Calculations (PET-OMAD-S, UPET) are used to find at which biaxial strain in the (001) plane the density of SrTiO3 (cubic perovskite) equals 5.32 g/cm³, to within 0.01 g/cm³. Only the settings -2, -1, 0, +1 and +2 % are available for calculation.

Run 1, at 0 %: 5.18 g/cm³. Because stretching a crystal usually lowers its density, and the value obtained so far is too low, the search was moved to -1 %. This run gave 5.25 g/cm³. A straight line through the last two runs reaches the target at about -2.0 %. The nearest available setting, -2 %, gives 5.32 g/cm³. This falls within the tolerance, so no further settings were tried.